The formation energy of 9 crystals of space group Cmmm is calculated one by one with PBE in VASP until one comes within 0.030 eV/atom of -1.107 eV/atom. The table below gives the known mean atomic mass of each candidate.

```
candidate     mean atomic mass (u)
HfW3N4                       98.25
YAl3N4                       28.23
Tm5In11Ni6                  111.81
Pr11In9Ni4                  117.42
Co3RuSi8                     41.88
NbVS4                        45.35
Dy3Fe2Si7                    66.32
Er3Mn4Co5Pb6                125.52
TiVO4                        27.13
```

Among crystals of space group Cmmm, a higher mean atomic mass has mostly gone with a higher formation energy in earlier results, and the search uses this as a guide.

1. For the first candidate, NbVS4, the calculated formation energy is -0.808 eV/atom.
2. This is above the target, and YAl3N4 is chosen next for its lower mean atomic mass of 28.23 u. It yields -1.114 eV/atom.

The crystal therefore meets the condition, and no further candidates need to be checked.